## Matching a set shear modulus within a group of crystals of space group I4/mmm that contain bismuth

Task: find which of 13 crystals of space group I4/mmm that contain bismuth has a shear modulus of 6.3 GPa within 1.0 GPa, calculating the shear modulus with PET-OMat-S in UPET for one candidate at a time.

From earlier calculations, the candidates have the following mean nearest-neighbour distances.

| candidate | mean nearest-neighbour distance (Å) |
|---|---|
| SrMnBiAs | 2.93 |
| Ca4Bi2O | 2.73 |
| Li4MgBi3 | 3.16 |
| Th2BiN2 | 2.62 |
| SrLaBi | 3.48 |
| Cs5Sr2Bi3 | 3.84 |
| LaMnBiAs | 2.89 |
| K5Sr2Bi3 | 3.64 |
| CaMnBiAs | 2.87 |
| BaMnBiP | 2.84 |
| Na5Sr2Bi3 | 3.40 |
| Bi2TeO2 | 2.58 |
| Bi2SeO2 | 2.54 |

For crystals of space group I4/mmm that contain bismuth, earlier results link a larger mean nearest-neighbour distance mostly to a lower shear modulus. The next candidate is picked accordingly.

First: CaMnBiAs, giving 23.1 GPa.

To come down, the search turns to a larger mean nearest-neighbour distance: K5Sr2Bi3 (mean nearest-neighbour distance 3.64 Å) yields 8.4 GPa.

By a straight line through the last two results, the target lies at a mean nearest-neighbour distance of about 3.75 Å, so Cs5Sr2Bi3 (3.84 Å) is next: 6.9 GPa.

So this crystal is the one sought.